## Volume per atom of CsRb (P4/mmm) as a function of biaxial strain in the (100) plane

The biaxial strain in the (100) plane is sought at which the volume per atom of CsRb (P4/mmm) comes to 105.6 Å³, within 0.3 Å³. The volume per atom is calculated with PBE in ABINIT 10.8.3. Runs can be made only at 0, +1, +2 and +3 %.

First result, at 0 %, is 103.3 Å³.

Result so far: too low. Known relation: stretching a crystal usually gives it more volume. Next setting accordingly: +2 %. Value: 106.6 Å³.

Estimate (straight line, last two runs): +1.4 %. Available setting closest to it: +1 %, with 105.0 Å³.

Between +1 % and +2 % there is no further setting, and the target of 105.6 Å³ lies between their results. Neither result is within the tolerance. The best available is +1 %, which gives 105.0 Å³. Interpolating linearly gives an estimate of about +1.4 % for the target.